Calculations with PBEsol in the unnamed plane-wave code are used to find the pressure at which Mo (Pm-3m) has a density of 9.31 g/cm³. A deviation of up to 0.02 g/cm³ is accepted. Runs can only be done at -2, -1, 0, 0.3, 0.7, 1.5, 3, 5, 7.5 and 10 GPa.

The first run, at 0 GPa, gives 9.39 g/cm³. So far the result is too high. It is known that pressure raises the density. This points to -1 GPa as the next setting, which gives 9.35 g/cm³. A straight line through the last two points crosses the target at about -2.00 GPa. Of the available settings, -2 GPa is nearest. It gives 9.30 g/cm³. This is within the tolerance, and the search ends after three runs.

Below is a summary of all the runs, kept in the order in which they were done.

\begin{tabular}{lr}
\hline
pressure (GPa) & density (g/cm³) \\
\hline
0 & 9.39 \\
-1 & 9.35 \\
-2 & 9.30 \\
\hline
\end{tabular}